### Which thickness of a film with (10-10) faces puts the density of states near the Fermi level of NiSb (NiAs type) where we want it

To find the thickness of a film with (10-10) faces that brings the density of states near the Fermi level of NiSb (NiAs type) to 0.964 states/eV per atom (within 0.030 states/eV per atom), I ran a series of PBE calculations with CP2K 2026.2. The settings available are 3.4, 6.9, 10.3 and 13.8 Å. No other values can be run.

Starting at 3.4 Å, the run gives 1.264 states/eV per atom. Too high on the first try, and that try was already at one end of the range. So the remaining candidates all lie on one side, and the next run uses 10.3 Å, giving 0.713 states/eV per atom. The target now lies between the results at 3.4 Å and 10.3 Å, so the next run is at 6.9 Å, in between. It gives 0.963 states/eV per atom. That is within the tolerance, so the search stops here.

The table below lists every run from above in the order it was carried out.

| thickness (Å) | DOS within 0.2 eV of the Fermi level (states/eV per atom) |
|---|---|
| 3.4 | 1.264 |
| 10.3 | 0.713 |
| 6.9 | 0.963 |